Search over strain along [11-20] under uniaxial stress for a target volume per atom in YAgGe (P-62m)

We run VASP 6.6.1 with r2SCAN at several values of the strain along [11-20] under uniaxial stress until the volume per atom of YAgGe (P-62m) lies within 0.02 Å³ of 20.54 Å³. The setup permits runs at -3, -2, -1 and 0 %. No intermediate or further settings enter the calculation.

We begin with a run at −3 %. It gives 20.33 Å³.

The current value is too low. Since stretching a crystal usually gives it more volume, the search moves to −2 %, which gives 20.43 Å³.

The last two runs define a line that meets the target at roughly −0.9 %. We take the nearest setting, −1 %, and get 20.53 Å³.

The result meets the target of 20.54 Å³ within the tolerance, so the search stops here.

The table below lists all runs described above, in the order in which we make them.

| strain (%) | volume per atom (Å³) |
|---|---|
| −3 | 20.33 |
| −2 | 20.43 |
| −1 | 20.53 |